# Tuning the density of BaTi2SnS6 (P4/mmm) through the pressure

This study searches for the pressure that brings the density of BaTi2SnS6 (P4/mmm) to 4.153 g/cm³, to within 0.005 g/cm³, using PET-OMat-S calculations in UPET. Only the settings 0, 0.5, 1 and 2 GPa were available for the runs.

A first calculation at 0.5 GPa returns 4.124 g/cm³. At this point the result is too low. It is known that pressure raises the density. This points the search toward 2 GPa, where the value is 4.202 g/cm³. From the last two runs, a linear estimate puts the target at about 1.06 GPa. The closest setting available is 1 GPa, and there the result is 4.150 g/cm³. The result lies within the tolerance, and the search is complete after three runs.